## What biaxial strain in the (010) plane gives Fe3Co2Ni2 (Cm) the density of states at the Fermi level we are after

The aim was a density of states at the Fermi level of 1.156 states/eV per atom for Fe3Co2Ni2 (Cm), within 0.006 states/eV per atom, by adjusting the biaxial strain in the (010) plane. All runs were PBEsol calculations in the unnamed plane-wave code. Bear in mind that the only settings available for runs are 0, +1.5, +3 and +4.5 %.

The first run, at 0 %, gave 1.064 states/eV per atom. The first run used a setting at one end of the range, and its result was too low. That leaves only the settings on one side, so I tried +3 % next, which gave 1.158 states/eV per atom. That falls within the tolerance, so no further runs were needed.